Question: which of 13 crystals that contain hafnium has a density of states near the Fermi level of 0.48 states/eV per atom, within 0.03 states/eV per atom? We calculate the density of states near the Fermi level with MS2 in VASP 6.6.1, one candidate at a time. For each candidate we already have the mean atomic mass:

```json
[
  {"candidate": "HfV (WC type)", "mean atomic mass (u)": 114.7},
  {"candidate": "HfTaCN (P4/mmm)", "mean atomic mass (u)": 96.4},
  {"candidate": "HfMoSi (P-62m)", "mean atomic mass (u)": 100.8},
  {"candidate": "Hf2SN (Pmm2)", "mean atomic mass (u)": 100.8},
  {"candidate": "HfPtRuSi2 (I-4m2)", "mean atomic mass (u)": 106.2},
  {"candidate": "ScHf2Nb (Pmm2)", "mean atomic mass (u)": 123.7},
  {"candidate": "Hf2SeN (Pmm2)", "mean atomic mass (u)": 112.5},
  {"candidate": "Hf4BC3 (Pm-3m)", "mean atomic mass (u)": 95.1},
  {"candidate": "HfNbWC3 (P3m1)", "mean atomic mass (u)": 81.9},
  {"candidate": "ZrHf (WC type)", "mean atomic mass (u)": 134.9},
  {"candidate": "HfTi (Cmmm)", "mean atomic mass (u)": 113.2},
  {"candidate": "HfN (zinc blende)", "mean atomic mass (u)": 96.2},
  {"candidate": "HfN (rock salt)", "mean atomic mass (u)": 96.2}
]
```

For crystals that contain hafnium, earlier results point one way: a higher mean atomic mass mostly comes with a higher density of states near the Fermi level. The choice of candidate follows this.

HfPtRuSi2 first. Its density of states near the Fermi level is 0.34 states/eV per atom.

Since that is too low, we pick a crystal with a higher mean atomic mass, namely Hf2SeN at 112.5 u. It gives 0.47 states/eV per atom.

This is the crystal that was sought, with a value matching 0.48 states/eV per atom.